For LaTiAlSnO6 (F-43m), the aim is a density of 6.34 g/cm³, within 0.01 g/cm³. The strain along [001] under uniaxial stress is varied, and each setting is calculated with PET-OMAD-S in UPET. The accessible settings are limited to -3.6, -2.4, -1.2 and 0 %.

At 0 %, the first calculation gives 6.28 g/cm³. The value so far is too low. It is known that stretching a crystal usually lowers its density. The next run therefore uses -2.4 %, which gives 6.34 g/cm³. The run at -2.4 % meets the target with a value of 6.34 g/cm³. This required two runs in total.